To find the pressure at which Ta3Al3N8 (P-6) has a mean nearest-neighbour distance of 1.840 Å (within 0.002 Å), I ran a series of LDA calculations in VASP. Please keep in mind that only 0, 5, 10 and 15 GPa can be computed. Intermediate settings are not accessible.

At 5 GPa, the calculation gives 1.851 Å.

Because pressure usually brings the atoms closer together, and the current value is too high, the appropriate next step is 10 GPa. The run there gives 1.839 Å.

This meets the target within the tolerance. The search is complete after two runs.

By interpolating the calculated results, the setting for exactly 1.840 Å comes out at approximately 9.58 GPa.